Which of the crystals that contain gallium has the wanted effective electron mass?

In this part we want to find which of 10 crystals that contain gallium has an effective electron mass of 0.26 mₑ, within 0.01 mₑ. The effective electron mass is calculated for one candidate at a time with r2SCAN in VASP 6.6.1.

Here are the band gaps of all the candidates, as found in earlier calculations.

```
candidate          band gap (eV)
YGa2N3 (P2_1/m)            1.528
Al3Ga2Sb4As (Cm)           0.896
Sc2AlGaO6 (R3)             4.888
Al2GaN3 (C222)             3.827
Al5GaSb2P4 (Cm)            0.921
GaIn3N4 (Pm)               0.358
Ga4In4AsP7 (Pm)            1.310
Ga2InAsP2 (Cm)             1.300
GaCd2CuS4 (I-42m)          0.984
Al4GaSb2As3 (R3m)          0.428
```

For crystals that contain gallium, a larger band gap usually goes along with a larger effective electron mass, based on earlier results. This helped us choose the next candidate.

The first candidate is Al4GaSb2As3, and its effective electron mass comes out as 0.10 mₑ. That falls short of the target. Moving to a larger band gap, we tried Al3Ga2Sb4As at 0.896 eV, which gives 0.18 mₑ. Following a straight line through the last two points, the target should be at a band gap of roughly 1.364 eV. Ga4In4AsP7 (1.310 eV) is the closest remaining candidate, and it gives 0.09 mₑ. For Ga4In4AsP7, the result moved away from the target, against the rule of thumb, so the band gap is not all that counts. We carried on with the search. A larger band gap should raise the result. Candidate YGa2N3 (1.528 eV) gives 0.26 mₑ. So this is the crystal we were looking for.